The target is a mean nearest-neighbour distance of 2.391 Å for FeCo (CsCl type), to within 0.003 Å. Runs with PBEsol in GPAW at different values of the thickness of a film with (110) faces are used to locate it. The calculations are restricted to the following settings: 4, 7.9, 11.9 and 15.8 Å.

A first calculation at 15.8 Å gives a value of 2.411 Å. The starting setting was at one end of the range, and the value it produced is too high. This leaves only settings on one side to try. We therefore continue with 11.9 Å, which yields 2.403 Å. That moved in the right direction, though not far enough. Continuing to 7.9 Å gives 2.390 Å. Since this matches the target of 2.391 Å within the tolerance, no further runs are needed.